At which strain along [1-100] under uniaxial stress does the volume per atom of ZnS (wurtzite) come to 19.10 Å³, within 0.02 Å³? I tried to answer this with PET-OMAD-S calculations in UPET 0.3.1. The settings available to me were limited to -3, -1.5, 0, +1.5 and +3 %.

I started at 0 % and got 19.23 Å³. So far the value was too high. It is well established that stretching a crystal usually gives it more volume, so the next setting to try was −1.5 %, and it gave 19.11 Å³. That result lies within the tolerance, so two runs were all it took.